Searching crystals that contain titanium for a target formation energy

We look among 12 crystals that contain titanium for a formation energy of -1.29 eV/atom within 0.08 eV/atom, calculating one candidate after another with PBE in VASP 6.6.1. Known mean nearest-neighbour distances of the candidates, from earlier calculations:

| candidate | mean nearest-neighbour distance (Å) |
|---|---|
| ZrTiCrN3 (Imm2) | 2.1132 |
| Ti6CoCu (P-6m2) | 2.6858 |
| Ba2ZrTiO6 (P4mm) | 2.1963 |
| LaTi2SbO6 (R3) | 2.0714 |
| CaTi2PbO6 (Cmcm) | 2.0934 |
| CaTi4Se8 (R-3m) | 2.5936 |
| MgTiO3 (R-3) | 1.9131 |
| TiTa2NbO8 (Cmm2) | 1.9899 |
| Hf2Ti2NbN5 (R3m) | 2.1904 |
| HfTiO4 (Pc) | 1.9237 |
| Sr2TiNbSe6 (P4/mmm) | 2.7136 |
| HfTi2O6 (P-3m1) | 2.0696 |

Guide: for crystals that contain titanium, earlier results show a higher formation energy mostly where the mean nearest-neighbour distance is larger. For CaTi2PbO6, tried first, the formation energy comes out at -2.72 eV/atom. Too low. Next is Ti6CoCu, whose mean nearest-neighbour distance is larger (2.6858 Å). Result: 0.00 eV/atom. The result is too high. Ba2ZrTiO6, with the smaller mean nearest-neighbour distance of 2.1963 Å, follows and gives -3.18 eV/atom. The result is too low. CaTi4Se8, with the larger mean nearest-neighbour distance of 2.5936 Å, follows and gives -1.28 eV/atom. This crystal is therefore the answer, found after four runs.